Search among crystals of space group Cm that contain phosphorus for a target volume per atom

The volume per atom is calculated with PBEsol in VASP 6.6.1 for one candidate at a time, until one of 11 crystals of space group Cm that contain phosphorus gives 20.76 Å³ within 0.20 Å³.

Each candidate is listed below together with its known mean atomic mass.

| candidate | mean atomic mass (u) |
|---|---|
| Al3In3Sb2As2P2 | 73.4 |
| Al5GaAs5P | 50.9 |
| Al6SbAs3P2 | 47.5 |
| Al3GaIn2P6 | 47.2 |
| AlIn3P4 | 61.9 |
| Mg2ZnSi2GeP6 | 35.7 |
| In5As2P3 | 81.7 |
| In4B2As3P3 | 66.5 |
| Al2In4Sb2AsP3 | 77.1 |
| Al7As3P4 | 38.4 |
| Ga5AsP4 | 54.7 |

For crystals of space group Cm that contain phosphorus, earlier calculations indicate that the volume per atom is mostly larger where the mean atomic mass is higher. Candidates are selected with this in mind.

The first candidate is AlIn3P4, with a volume per atom of 24.04 Å³.

Since the value is too high, Al7As3P4 is calculated next for its lower mean atomic mass of 38.4 u. The result is 21.48 Å³.

The result is too high. Mg2ZnSi2GeP6, whose mean atomic mass is lower at 35.7 u, follows and gives 20.76 Å³.

The crystal sought is thus identified after three runs.